The 10 candidates are films that contain niobium, and the aim is an electron affinity of 3.0 eV within 0.1 eV. Calculations use LDA in VASP 6.6.1, one candidate per run.

Values of mean nearest-neighbour distance from earlier calculations are given for each candidate in the table below.

| candidate | crystal structure | film | mean nearest-neighbour distance (Å) |
|---|---|---|---|
| TaNbO5(100) | Pmn2_1 | 7.6 Å | 1.8682 |
| NbAlO4(010) | Cmmm | 6.5 Å | 1.8684 |
| NaNbO3(11-20) | R3c | 5.4 Å | 1.9505 |
| KLiNb2O6(0001) | – | 9 Å, K at the surface | 1.9572 |
| Li2NbBiO6(11-20) | R-3 | 5.1 Å | 1.9215 |
| Li2TaNbN4(010) | C2/m | 6.1 Å | 1.9485 |
| ScNbCo2Sb2(11-20) | R3m | 4.2 Å | 2.3405 |
| Nb2O5(010) | Pmmn | 6.4 Å | 1.8782 |
| NaLiNb2O6(0001) | – | 9 Å, Na at the surface | 1.9297 |
| LiNbO3(0001) | R-3 | 9.2 Å | 1.9044 |

Previous results for films that contain niobium indicate that a larger mean nearest-neighbour distance mostly comes with a smaller electron affinity. Candidates were chosen with this in mind.

A first calculation, for KLiNb2O6(0001), gives 0.5 eV. Too low. Next comes TaNbO5(100), whose mean nearest-neighbour distance is smaller (1.8682 Å). Result: 4.4 eV. The last two results, joined by a straight line, point to a mean nearest-neighbour distance of about 1.9001 Å. Nearest among those left is LiNbO3(0001) (1.9044 Å), which gives 3.0 eV. The crystal sought has been found.